## Finding the pressure at which TiSi2O6 (C222) reaches a target maximum zone-centre phonon frequency without LO shift

Target: a maximum zone-centre phonon frequency without LO shift of 1121.35 cm⁻¹ ± 4.00 cm⁻¹ for TiSi2O6 (C222). Runs with MACE-MPA-0 in MACE 0.3.16 vary the pressure until the target is met. Runs are possible only at 0, 2, 4 and 6 GPa.

The first run, at 0 GPa, gives 1097.71 cm⁻¹.

The first run sits at an end of the available range, and its value is too low. This leaves settings on one side only. The next run uses 2 GPa and gives 1120.77 cm⁻¹. This lies within the tolerance, so the search ends after two runs.